## Finding the pressure that gives MgO (P6_3/mmc) a chosen maximum zone-centre phonon frequency without LO shift

This section finds the pressure at which MgO (P6_3/mmc) has a maximum zone-centre phonon frequency without LO shift of 570.2 cm⁻¹, within 4.0 cm⁻¹. The runs use r2SCAN in the unnamed code. Runs are available only at 0, 4, 8, 12 and 16 GPa.

At 0 GPa, the first run gives 554.3 cm⁻¹. The opening run used the extreme setting at one end. Its result was too low. So the search moves inward to 8 GPa. This gives 591.5 cm⁻¹. A straight line through the last two runs reaches the target at about 3.4 GPa. The nearest setting available is 4 GPa. It gives 572.9 cm⁻¹. That is within the tolerance, so no further run is needed.

Every run described so far appears in the table below, in the order in which it was done.

```
pressure (GPa)	max. phonon at Γ, no LO shift (cm⁻¹)
0	554.3
8	591.5
4	572.9
```